Selecting one of the crystals that contain fluorine by its maximum zone-centre phonon frequency without LO shift

Among 14 crystals that contain fluorine, I looked for one with a maximum zone-centre phonon frequency without LO shift of 320.2 cm⁻¹ (within 10.0 cm⁻¹), calculating candidates one by one with PBE in VASP.

Earlier calculations provide the mean nearest-neighbour distance for every candidate, as shown in the following table.

| candidate | structure | mean nearest-neighbour distance (Å) |
|---|---|---|
| Mg2AsF | R3m | 2.2599 |
| CaF2 | Pmc2_1 | 2.2842 |
| KCdF3 | cubic perovskite | 2.4204 |
| CaClF | P6_3/mmc | 2.5444 |
| Cd3Br4F2 | I4/mmm | 2.4541 |
| MgF2 | rutile | 2.0097 |
| BaSnF6 | R-3 | 2.0808 |
| CsMgF3 | cubic perovskite | 2.2996 |
| SbF3 | ReO3 type | 2.2092 |
| TaO2F | P4/mmm | 1.9713 |
| ScF3 | R-3c | 2.0356 |
| SnClF | P4/nmm | 2.6929 |
| RbNaTiF6 | F-43m | 2.0723 |
| NaSbF4 | R-3m | 2.3046 |

Earlier results for crystals that contain fluorine show that those with a larger mean nearest-neighbour distance mostly have a lower maximum zone-centre phonon frequency without LO shift, and this is used to guide the choice of candidates. For the first candidate, KCdF3, the maximum zone-centre phonon frequency without LO shift comes out as 405.4 cm⁻¹. That is too high, so the next candidate should have a larger mean nearest-neighbour distance: CaClF, at 2.5444 Å. It gave 325.8 cm⁻¹. That matches the target of 320.2 cm⁻¹, so this crystal is the one looked for.